Using SevenNet with SevenNet-l3i5, I determine which of 11 crystals of three elements has a longitudinal speed of sound of 6.469 km/s, to within 0.200 km/s, by calculating one candidate after another. Earlier calculations give the following mean nearest-neighbour distance for the candidates.

```
candidate,structure,mean nearest-neighbour distance (Å)
FeCoSn2,P6/mmm,2.622
Ag2ClF,P4/mmm,2.577
Si4PbC5,R3m,1.931
ZrGeO4,P2_1/m,1.855
Co3Ni3Cu2,P4mm,2.474
SrZnPt,Ima2,2.767
LiBiO2,R-3m,2.390
HfTiO4,I4_1md,1.985
Fe2TeS3,Pm,2.277
TaNbN2,P321,2.096
TiAlCo2,P4/mmm,2.527
```

I guide the choice by a trend seen in earlier results for crystals of three elements: those with a larger mean nearest-neighbour distance mostly have a lower longitudinal speed of sound. For the first candidate, FeCoSn2, the result is 4.452 km/s. With the result below the target, I go to a smaller mean nearest-neighbour distance and calculate Fe2TeS3 (2.277 Å). It gives 5.570 km/s. A straight line through the last two results puts the target at a mean nearest-neighbour distance of about 2.000 Å. Among the remaining candidates, HfTiO4 comes nearest (1.985 Å). It gives 7.007 km/s. Linear estimate from the last two results: the target at a mean nearest-neighbour distance near 2.094 Å. The closest remaining candidate is TaNbN2, with 2.096 Å, and it yields 6.348 km/s. This is the crystal sought. The search is complete.